Using WC in Quantum ESPRESSO 7.5, we calculate the mean nearest-neighbour distance of 12 crystals that contain lithium one at a time until one reaches 2.5290 Å, within 0.0300 Å. For each candidate, the table gives the known mean atomic mass.

```
candidate             mean atomic mass (u)
Li2Se (antifluorite)                    31
NaLiCl2 (P4/mmm)                        25
LiAg (CsCl type)                        57
LiZnAgS2 (I-4m2)                        49
NaLiZn3Te4 (P-43m)                      82
NaLiB2C2 (P-3m1)                        13
NaLiO (P4/nmm)                          15
LiZnInS2 (I-4m2)                        50
LiMgAuSn (F-43m)                        87
LiCl (rock salt)                        21
KLiCdTe2 (I-4m2)                        83
LiZr (CsCl type)                        49
```

Among crystals that contain lithium, a higher mean atomic mass mostly goes with a larger mean nearest-neighbour distance, according to earlier results. This guides our next pick.

1. We start with KLiCdTe2, whose mean nearest-neighbour distance comes out at 3.0240 Å.
2. That is too high, so we turn to a crystal with a lower mean atomic mass: LiZnAgS2, with 49 u. It gives 2.5034 Å.

The result lies within the tolerance of the target, which makes this the crystal we seek.